To find which of 12 crystals that contain zinc reaches a bulk modulus of 115.55 GPa within 5.00 GPa, the bulk modulus is calculated for one candidate after another with MACE-MPA-0 in MACE 0.3.16.

Candidates and their mean nearest-neighbour distance, from prior calculations:

| candidate | mean nearest-neighbour distance (Å) |
|---|---|
| VZnAs (C2) | 2.5209 |
| YZnNi4 (Cmmm) | 2.5061 |
| MgZn5Te6 (Cm) | 2.6948 |
| ThLaZn4 (Pmmm) | 2.8477 |
| Mg2Zn2Ge3SnO12 (R3) | 1.9497 |
| ZrZn2In (P4/mmm) | 2.9562 |
| MgZn4CdTe6 (C2) | 2.7113 |
| Zn4TeSe2S (P3m1) | 2.4673 |
| ZnSiS3 (R3c) | 2.2864 |
| Zn6Al3GaO12 (Cm) | 1.9526 |
| Mg4Zn3O7 (C2/m) | 2.1338 |
| Mg2Zn5CdO8 (P1) | 2.0047 |

For crystals that contain zinc, previous results link a larger mean nearest-neighbour distance to a lower bulk modulus in most cases, which informs the next choice.

For Mg4Zn3O7, the first candidate, the bulk modulus comes out as 160.76 GPa. Too high. The next choice is YZnNi4, whose mean nearest-neighbour distance is larger at 2.5061 Å. It yields 129.55 GPa. From the last two points, a linear estimate points to a mean nearest-neighbour distance of roughly 2.6731 Å. MgZn5Te6, with 2.6948 Å, is the nearest candidate left. Its result is 44.37 GPa. Linear estimate: mean nearest-neighbour distance about 2.5371 Å. Nearest remaining candidate: VZnAs, at 2.5209 Å. Result: 117.23 GPa. It matches the target of 115.55 GPa. Search complete after four runs.